Target Debye temperature among crystals of four elements

The aim is to find a crystal among 11 crystals of four elements whose Debye temperature is 155 K, accurate to 20 K. Candidates are run one at a time with PET-OMat-S in UPET 0.3.1. We already have the mean nearest-neighbour distances of all the candidates from earlier work:

| candidate | mean nearest-neighbour distance (Å) |
|---|---|
| ZnCd2CuO4 (P3m1) | 2.07 |
| In3CuAu2Sn6 (P-3m1) | 2.87 |
| Al6CuPt3Ir2 (Cmmm) | 2.65 |
| Mn2FeCuSb2 (R3m) | 2.54 |
| RbAlC2O6 (R-3) | 1.52 |
| Sc3Al3In2N8 (Pm) | 1.99 |
| MnCoNi2B2 (Cm) | 2.12 |
| AlInB2Sb4 (Cm) | 2.43 |
| Ti6CrAlC4 (P-6m2) | 2.23 |
| HfTiCr2N4 (P2/m) | 2.11 |
| CdHg6Te4Se3 (R3m) | 2.79 |

In earlier work on crystals of four elements, the Debye temperature has generally been lower where the mean nearest-neighbour distance is larger, so we pick candidates with that in mind.

The search begins with Al6CuPt3Ir2, giving 313 K. The result is too high. Choosing a larger mean nearest-neighbour distance, we take In3CuAu2Sn6, whose mean nearest-neighbour distance is 2.87 Å, and get 116 K. The last two results, taken on a straight line, reach the target at a mean nearest-neighbour distance of approximately 2.83 Å. The candidate closest to this value is CdHg6Te4Se3 (2.79 Å), for which the result is 143 K. That matches the target of 155 K, and the search stops after three runs.